## Worked exercise: setting the formation energy of Sn2Bi2O7 (Fd-3m) through the share of Bi replaced by Sb

We wanted to find the share of Bi replaced by Sb at which the formation energy of Sn2Bi2O7 (Fd-3m) came to -1.47 eV/atom, within 0.01 eV/atom, and answered this with SevenNet-0 calculations in SevenNet. Runs could be carried out only at 0, 25, 50, 75 and 100 %, so the search was restricted to these settings.

We began at 75 % and obtained -1.44 eV/atom. The value was too high. Since one run could not tell us the direction, we tried 25 % next and obtained -1.50 eV/atom. Drawing a straight line through the last two results, we estimated the target at about 50 %. We ran at 50 %, the nearest available setting, and obtained -1.47 eV/atom. This fell within the tolerance, so the search was complete after three runs.

The runs, in the order in which they were made, were as follows.

```
share replaced (%)  formation energy (eV/atom)
75                                       -1.44
25                                       -1.50
50                                       -1.47
```